The band gap of BP (zinc blende) depends on the strain along [110] under uniaxial stress, and PBE+D3(BJ) runs in SIESTA 5.4.2 are used to find where it reaches 0.941 eV, within 0.020 eV. Runs are available only at the following settings: -3, -2, -1 and 0 %.

The search starts at 0 %, where the result is 1.296 eV. With the first run at an end of the range and its value too high, only one direction is left to explore. The workflow continues with −2 %: 1.058 eV. Drawing a straight line through the last two results puts the target near −3.0 %. The next run uses −3 % and gives 0.927 eV. This is within the tolerance of the target, and the search ends after three runs.